### The share of Sr replaced by Ba at which Sr3CdSiGe4 (Cm) reaches a target lattice parameter a

The task: find the share of Sr replaced by Ba at which Sr3CdSiGe4 (Cm) has a lattice parameter a of 12.71 Å, to within 0.03 Å. We compute with PBEsol in VASP 6.6.1. The set of possible settings consists of 0, 33.3, 66.7 and 100 % and nothing in between.

At 0 %, the first calculation yields 12.16 Å. Since the first run sits at the end of the range and falls short, the next step goes the only way left. We try 33.3 % and obtain 12.41 Å. The last two runs, joined by a straight line, reach the target near 73 %. The run at 66.7 %, the nearest setting, returns 12.52 Å. The direction is right, the step too small. At 100 %, further on, we obtain 12.69 Å. With this run the target 12.71 Å is met within the tolerance. The search is complete after four runs.